For W2SeS3 (single layer), the question is at which biaxial strain in its plane the minimum direct gap reaches 1.605 eV, within 0.020 eV. Calculations with PBE in CP2K answer it one run at a time. The calculations can only be carried out at a fixed set of settings, namely 0, +0.75, +1.5 and +3 %.

Starting at +0.75 %, the calculation returns 1.685 eV. Since the result lies above the target and one run says nothing about the trend, a second run follows at +1.5 %. The result is 1.605 eV. This is close enough to the target of 1.605 eV, so the search stops after two runs.